**Setting the band gap of GaInSeS (single layer) by biaxial strain in its plane**

Target: a band gap of 3.03 eV for GaInSeS (single layer), tolerance 0.02 eV. Variable: biaxial strain in its plane. Calculations: PBE0@PBE in GPAW. Structural relaxation was done separately, with r2SCAN, prior to these calculations. Only the settings -1, -0.5, 0, +0.5 and +1 % can be run.

The search starts at -1 %, which gives 3.32 eV. The first run used an end setting of the range and the result was too high. Only settings on one side remain. The next run uses 0 %, which gives 3.14 eV. From a straight line through the two latest results, the target falls at roughly +0.61 %. The closest available setting is +0.5 %. It yields 3.04 eV. This satisfies the tolerance, so no further runs are needed. Total: three runs.